There are 10 crystals of space group R3m to choose from. We want one whose density of states near the Fermi level is 0.99 states/eV per atom, within 0.03 states/eV per atom, and we calculate one candidate at a time with vdW-DF2 in SIESTA. Before these calculations, each structure had been relaxed with PBEsol. The mean atomic mass is already known for every candidate. It is listed below.

| candidate | mean atomic mass (u) |
|---|---|
| KVS2 | 38.54 |
| Nb2Si3C5 | 33.01 |
| KVTe2 | 86.31 |
| NbCrSiC | 46.25 |
| ZrNbSiC | 56.06 |
| Si7C | 26.08 |
| TiNbSiC | 45.22 |
| NbVSiC | 45.99 |
| KVSe2 | 62.00 |
| FeCo2 | 57.90 |

We can make use of earlier results for crystals of space group R3m. In those, the mean atomic mass and the density of states near the Fermi level mostly rise together, so a higher mean atomic mass points to a higher density of states near the Fermi level. We begin with NbCrSiC. Its density of states near the Fermi level comes out as 0.79 states/eV per atom. We are below the target, so the next crystal should have a higher mean atomic mass. ZrNbSiC fits, with 56.06 u, and gives 0.67 states/eV per atom. With ZrNbSiC we moved away from the target, not toward it. The mean atomic mass is a guide, not a rule, so the search continues. We are below the target, so the next crystal should have a higher mean atomic mass. KVSe2 fits, with 62.00 u, and gives 1.05 states/eV per atom. From the last two points, a straight line gives a mean atomic mass of about 61.06 u for the target. We pick FeCo2, whose mean atomic mass of 57.90 u is nearest, and obtain 0.98 states/eV per atom. The result lies within the tolerance, so we have found the crystal we wanted after four runs.